# Finding the uniaxial strain along z that gives CdS (wurtzite) a target pressure

At which uniaxial strain along z does the pressure of CdS (wurtzite) come to -1.22 GPa, within 0.06 GPa? Calculations with PBE in the unnamed code answer the question. For this question, the data set offers runs at +0.6, +1.2, +1.8, +2.4 and +3 % and nowhere else.

The search begins at +1.8 %, which gives -0.92 GPa.

The value so far is too high. Since stretching a crystal lowers the pressure in it, the search moves to +2.4 %, which gives -1.21 GPa. That meets the target: at +2.4 %, the result is -1.21 GPa.